**Density of WMo3Te8 (P-6m2) against strain along [11-20] under uniaxial stress, aiming for a target value**

Aim: find the strain along [11-20] under uniaxial stress at which WMo3Te8 (P-6m2) has a density of 7.85 g/cm³, within 0.01 g/cm³. The runs use rVV10 in the unnamed plane-wave code. Worth bearing in mind that runs are limited to -3, -2, -1 and 0 %.

The first run, at 0 %, gives 7.76 g/cm³.
-1 % was chosen next because stretching a crystal usually lowers its density and the last value was too low. It comes out at 7.81 g/cm³.
The last two runs, joined by a straight line, point to roughly -1.8 %. Running at -2 %, the nearest available, gives 7.85 g/cm³.
Inside the tolerance, so no further runs are needed. Three runs in all.